One candidate at a time, the minimum direct gap of 16 crystals that contain chlorine is calculated with r2SCAN+D3(BJ) in VASP 6.6.1 until one comes to 2.333 eV, within 0.100 eV. Earlier calculations give the formation energy of each candidate:

| candidate | structure | formation energy (eV/atom) |
|---|---|---|
| PCl5 | P4/nmm | -0.7300 |
| Cd2I3Cl | R-3m | -1.0412 |
| TeCl2 | rutile | -0.3677 |
| ZrTiP2Cl2 | Pm | -1.2467 |
| Bi2S2ICl | Pmn2_1 | -0.7352 |
| GaTeCl | Pnnm | -0.8650 |
| ZrCl4 | P2/c | -2.1355 |
| Te3Cl2 | P2_1/c | -0.4028 |
| Cs2CdCl2F2 | P4/mmm | -2.3623 |
| Hg3Bi2S2Cl8 | C2/m | -0.9175 |
| Rb2CaH2Cl2 | P4/mmm | -1.4906 |
| SnCl4 | P2/c | -1.1403 |
| AgBiSCl2 | Cmcm | -0.7972 |
| BeBrCl | Ima2 | -1.4811 |
| HgCl2 | fluorite | -0.5719 |
| Na2La2BiCl5 | I4/mmm | -1.9655 |

The choice follows a trend seen in earlier results for crystals that contain chlorine: where the formation energy is higher, the minimum direct gap is mostly smaller.

For TeCl2, the first candidate, the minimum direct gap comes out as 1.112 eV. Too low. The next choice is GaTeCl, whose formation energy is lower at -0.8650 eV/atom. It yields 2.696 eV. From the last two points, a linear estimate points to a formation energy of roughly -0.7510 eV/atom. Bi2S2ICl, with -0.7352 eV/atom, is the nearest candidate left. Its result is 2.316 eV. The target value 2.333 eV is met by this crystal, and the search stops.